**Biaxial strain in the (110) plane as a control parameter for the mean nearest-neighbour distance of Sr2NbRuO6 (P4/mmm)**

The biaxial strain in the (110) plane at which the mean nearest-neighbour distance of Sr2NbRuO6 (P4/mmm) reaches 2.1562 Å, within 0.0010 Å, was determined from SevenNet-0 calculations performed with SevenNet. No runs are possible at settings other than -1.6, -0.8, 0, +0.8 and +1.6 %.

A value of 2.1523 Å resulted from the initial run at 0 %. The value obtained so far was too low. Since stretching a crystal usually moves its atoms apart, the search moved to +0.8 %, which gave 2.1569 Å.

The target of 2.1562 Å is thus met within the tolerance, and the search was concluded after two runs. Exactly 2.1562 Å would be reached at approximately +0.678 %, as estimated by interpolation between the runs.